I used PBEsol in VASP to find which of 11 crystals that contain arsenic reaches a mean nearest-neighbour distance of 1.883 Å. The tolerance was 0.030 Å, and each run covered one candidate. The mean atomic mass is already known for each candidate. Here it is:

| candidate | mean atomic mass (u) |
|---|---|
| Al3Ga3As4P2 (P3m1) | 54 |
| Sb3As4P (R3m) | 87 |
| B4SbAsP2 (Cm) | 38 |
| AlGa3SbAs3 (Amm2) | 73 |
| In5Sb3As2 (R3m) | 109 |
| Al6GaInAs2P6 (Cm) | 43 |
| Sc2AsPO8 (I-4m2) | 27 |
| Ta2As3 (Pnma) | 117 |
| MgGeSbAs (P1) | 73 |
| TaAs (P6_3/mmc) | 128 |
| Zr5As3C2 (R-3m) | 70 |

I went by a trend seen in earlier results for crystals that contain arsenic. Those with a higher mean atomic mass mostly have a larger mean nearest-neighbour distance. I started with Sc2AsPO8, which gives 1.713 Å. That is too low. So the next candidate has a higher mean atomic mass: Al6GaInAs2P6, at 43 u. It gives 2.384 Å. A straight line through the last two points suggests a mean atomic mass of about 31 u. So I took B4SbAsP2, at 38 u, the closest remaining match. That gives 2.000 Å. The short answer is that the search found nothing. In total it took three runs. Based on what we computed and on the search rule, the mean atomic mass we need lies between 27 u and 38 u. I went through the candidates we had not tried yet. None of them has a mean atomic mass in that range. The best we got was 2.000 Å, for B4SbAsP2.